Task: among 12 crystals of two elements, find one with a mean nearest-neighbour distance of 1.60 Å ± 0.05 Å. Each candidate is calculated separately with PBEsol+D3(BJ) in VASP.

The table gives the known mean atomic mass of every candidate.

```
candidate    structure  mean atomic mass (u)
La2O3            P-3m1                 65.16
MgSe         rock salt                 51.64
MgI2          P6_3/mmc                 92.70
InAs       zinc blende                 94.87
NaCl         rock salt                 29.22
GaAs       zinc blende                 72.32
GeO2            P3_121                 34.88
SiC             P6_3mc                 20.05
AlP           wurtzite                 28.98
CO2              I-4m2                 14.67
InTe          P6_3/mmc                121.21
BeO           P4_2/mnm                 12.51
```

In earlier results for crystals of two elements, mean atomic masses and mean nearest-neighbour distances mostly rise together: a higher mean atomic mass, a larger mean nearest-neighbour distance. The selection follows this trend. The first candidate is InTe, with a mean nearest-neighbour distance of 2.78 Å. Too high, so next comes a crystal with a lower mean atomic mass: GeO2, at 34.88 u. It gives 1.75 Å. The linear estimate is a mean atomic mass of about 22.31 u. Of the remaining candidates, SiC comes closest with 20.05 u, and it gives 1.88 Å. The result for SiC moved away from the target, against the rule of thumb, so the mean atomic mass is not all that matters. Since that is too high, BeO, with a lower mean atomic mass of 12.51 u, is next. Result: 1.61 Å. This crystal is the one sought, and the search ends here.